Screening crystals that contain nickel by density

The task is to find which of 10 crystals that contain nickel has a density of 10.3 g/cm³, within 0.1 g/cm³. The density is calculated for one candidate at a time, with EAM in LAMMPS 22 Jul 2025.

The table below gives the known mean atomic mass of each candidate.

```
candidate    structure  mean atomic mass (u)
Al2Ni        CdI2 type                 37.55
Fe2Co2Ni7Pt       Pmm2                 69.62
Co2Ni2Cu          Immm                 59.76
Fe4Ni3Pt          Cmmm                 74.32
Co3Ni3Pt           R3m                 78.28
Fe8Co4NiPd3       Pmm2                 66.28
Fe2Co2Ni           R3m                 57.65
CoNi2Cu           P4mm                 59.97
NiPt              Imm2                126.89
Al2Ni5Pt          R-3m                 67.81
```

Among crystals that contain nickel, a higher mean atomic mass mostly goes with a higher density. Earlier results show this. The choice of candidate follows from it.

First candidate: NiPt. The calculation gives 16.7 g/cm³. The result is above the target. So a crystal with a lower mean atomic mass comes next: Co3Ni3Pt, at 78.28 u. It yields 11.3 g/cm³. The last two results define a straight line. It reaches the target at a mean atomic mass of roughly 69.28 u. Fe2Co2Ni7Pt, at 69.62 u, is the nearest remaining crystal. It yields 10.3 g/cm³. That is the crystal looked for. No further candidates are needed.